# Screening crystals that contain lanthanum for a target maximum zone-centre phonon frequency without LO shift

The question is which of 12 crystals that contain lanthanum has a maximum zone-centre phonon frequency without LO shift of 244.46 cm⁻¹, within 20.00 cm⁻¹. The maximum zone-centre phonon frequency without LO shift is calculated with PBEsol in Quantum ESPRESSO, one candidate after the other.

The following table gives the known bulk modulus of the candidates. All values are from earlier calculations.

<table>
<tr><th>candidate</th><th>bulk modulus (GPa)</th></tr>
<tr><td>LaIr2Si2 (I4/mmm)</td><td>164.09</td></tr>
<tr><td>La2Br3Cl3 (P-6)</td><td>34.04</td></tr>
<tr><td>LaAlInN3 (P3m1)</td><td>162.15</td></tr>
<tr><td>La2O3 (R-3c)</td><td>106.67</td></tr>
<tr><td>LaAs (rock salt)</td><td>71.49</td></tr>
<tr><td>LaGaO3 (cubic perovskite)</td><td>195.10</td></tr>
<tr><td>LaSb (rock salt)</td><td>57.68</td></tr>
<tr><td>LaC2 (I4/mmm)</td><td>102.35</td></tr>
<tr><td>La2Hg (I4/mmm)</td><td>38.12</td></tr>
<tr><td>LaIr2 (cubic Laves)</td><td>194.78</td></tr>
<tr><td>LaTeF (P4/nmm)</td><td>75.88</td></tr>
<tr><td>LaAlPbO4 (I4mm)</td><td>156.36</td></tr>
</table>

For crystals that contain lanthanum, earlier results link the two properties. Those with a higher bulk modulus mostly have a higher maximum zone-centre phonon frequency without LO shift. The next candidate is chosen on this basis.

First candidate: LaAlInN3. Result: 575.15 cm⁻¹. This is too high. So a crystal with a lower bulk modulus is next: La2O3, with 106.67 GPa. It gives 509.27 cm⁻¹. Above the target, so we move to a lower bulk modulus. LaAs has 71.49 GPa and gives 129.73 cm⁻¹. The last two results give a linear estimate: a bulk modulus of about 82.12 GPa. Of the candidates left, LaTeF is closest, at 75.88 GPa. It gives 260.77 cm⁻¹. This is the crystal the search looked for.